The band gap of GaBN2 (P-6m2) depends on the pressure. We look for the pressure at which it equals 3.58 eV, within 0.04 eV. All runs use DSH in VASP 6.6.1. The crystal structures were relaxed beforehand with HSE06+D3. Runs are possible only at the settings 0, 1, 2, 3 and 4 GPa.

A first calculation at 0 GPa yields 3.89 eV.

The first setting lies at the end of the range. Its value is too high. So the search continues on the one side that is left, with 1 GPa. This gives 3.60 eV. At 1 GPa we obtain 3.60 eV. This lies within the tolerance, so the answer is 1 GPa. The search used two runs.